Using DD-PBE0 in the unnamed code, the pressure is varied until the band gap of H17C20N2ClO4 (P1) lies within 0.020 eV of 5.382 eV. The crystal structures had been relaxed with rVV10 before these calculations. Only the settings 0, 1.5, 3 and 4.5 GPa were available for the runs.

The first run, at 4.5 GPa, gives 4.883 eV. With the first setting already at the limit of the range and its result too low, every remaining candidate lies on one side. Next in line is 3 GPa, with a result of 4.998 eV. That step was in the right direction yet too small. Going further, to 1.5 GPa, gives 5.176 eV. Drawing a straight line through the last two results puts the target at about -0.2 GPa. Of the available settings, 0 GPa is nearest, and it gives 5.379 eV. Here the target of 5.382 eV is met within the tolerance, after four runs in total.